# Search among crystals of space group Cm that contain arsenic for a given band gap

Among 8 crystals of space group Cm that contain arsenic, the search looks for a band gap of 0.463 eV, within 0.030 eV. Each candidate is calculated in turn with RPBE in VASP 6.6.1. The structures used here were relaxed with PBEsol in advance. The mean atomic mass of each candidate is already known:

<table>
<tr><th>candidate</th><th>mean atomic mass (u)</th></tr>
<tr><td>Al3Ga2In4Sb3As6</td><td>83.0</td></tr>
<tr><td>Ge4As2IBr</td><td>80.9</td></tr>
<tr><td>GaIn7Sb7As</td><td>112.5</td></tr>
<tr><td>AlGa4SbAs2P2</td><td>63.9</td></tr>
<tr><td>Ga2In2Sb3As</td><td>101.2</td></tr>
<tr><td>AlGa4SbAs4</td><td>72.7</td></tr>
<tr><td>Tl3AsSe2S</td><td>125.4</td></tr>
<tr><td>GaAlAs2</td><td>61.6</td></tr>
</table>

Among crystals of space group Cm that contain arsenic, a higher mean atomic mass has mostly gone with a smaller band gap in earlier results, and the choice follows this. The search starts with Ga2In2Sb3As, which gives 0.000 eV. The result falls short, so the search moves to a lower mean atomic mass: AlGa4SbAs4 (72.7 u) yields 0.482 eV. AlGa4SbAs4 meets the target with 0.482 eV, after two runs.